Adjusting the biaxial strain in the (001) plane to set the band gap of Bi2SeO2 (I4/mmm)

We sought the biaxial strain in the (001) plane at which Bi2SeO2 (I4/mmm) had a band gap of 0.994 eV, within 0.020 eV, and answered the question with HSE06@PBE in GPAW. The calculations started from structures that had already been relaxed with PBEsol. Calculations could be performed at 0, +0.75, +1.5 and +2.25 %, and at these settings alone.

The first run, at 0 %, gave 1.200 eV. The first run used the extreme setting at one end of the available range, and its value was already too high. Only settings on one side of it could therefore bring the value down, and the next run used +0.75 %, which gave 1.095 eV. A straight line through the two most recent runs met the target at roughly +1.47 %. Since +1.5 % was the nearest available setting, it was taken next. It gave 0.991 eV. The run at +1.5 %, with 0.991 eV, met the target. In all, three runs had been made.

The runs described above are listed in the table below in the order in which they were carried out.

\begin{tabular}{lr}
\hline
strain (\%) & band gap (eV) \\
\hline
0 & 1.200 \\
0.75 & 1.095 \\
1.5 & 0.991 \\
\hline
\end{tabular}